This section searches for the pressure that brings the lattice parameter c of SiO2 (P3_221) to 5.416 Å, to within 0.010 Å, using rigid-ion Morse calculations in LAMMPS. Runs are possible at 0, 1.5, 3 and 6 GPa, and not at any setting in between.

At 0 GPa, the first run yields 5.433 Å. Here the value is too high, and pressure usually shortens the lattice parameters. This points to 1.5 GPa as the next setting, which yields 5.384 Å. No setting reaches the target of 5.416 Å. The neighbouring settings 0 GPa and 1.5 GPa give results on either side of it, but neither lies within the tolerance. The closer of the two is 0 GPa, with 5.433 Å. A straight line between the two results crosses the target at about 0.5 GPa.